The pressure at which the mean nearest-neighbour distance of Ni3Sn2S2 (R-3m) reaches 2.297 Å, within 0.003 Å, is sought by calculations with PBEsol in GPAW 26.7.0. Runs are possible only at the following settings: 0, 5, 10, 15 and 20 GPa.

At 0 GPa, a value of 2.316 Å is obtained in the first run. Because pressure usually brings the atoms closer together, and the value so far is too high, the search was moved to 5 GPa. A value of 2.299 Å was found. This lies within the tolerance of the target, and the search is stopped here.